Using PET-OMAD-S in UPET, we look for the share of Sc replaced by Al at which YSc3Ga2N6 (Pmm2) has a formation energy of -1.3214 eV/atom, give or take 0.0200 eV/atom. We can only run the calculation at 0, 33.3, 66.7 and 100 %.

The starting point is 100 %, with a result of -0.9101 eV/atom. A first run at the outermost setting gave a value that was too high. The only way to go from there is toward the other end, so we tried 66.7 % next and got -1.0486 eV/atom.

The linear estimate from the last two runs is about 1 %. The nearest setting we can use is 0 %, and it gives -1.3298 eV/atom. That falls within the tolerance, which finishes the search after three runs.

Below is the full list of runs described so far, in the order in which they were made.

```
share replaced (%)  formation energy (eV/atom)
100                                    -0.9101
66.7                                   -1.0486
0                                      -1.3298
```